**Finding the number of layers that gives GeO (P4/nmm) a chosen effective hole mass**

The goal here is to find the number of layers at which GeO (P4/nmm) has an effective hole mass of 1.85 mₑ, within 0.10 mₑ. We answer this with r2SCAN+rVV10, using VASP 6.6.1. Calculations are available at 1, 2, 3 and 5 layers and at no other settings.

As a starting point, we take 1 layer. The result is 7.99 mₑ. The first run used a setting at one end of the range, and its value came out too high. Only settings on one side remain, so the next run uses 3 layers. It gives 1.63 mₑ. One result at 1 layer and one at 3 layers enclose the target. The next step is 2 layers, between them, with a result of 1.89 mₑ. This is within the tolerance, so the search ends after three runs.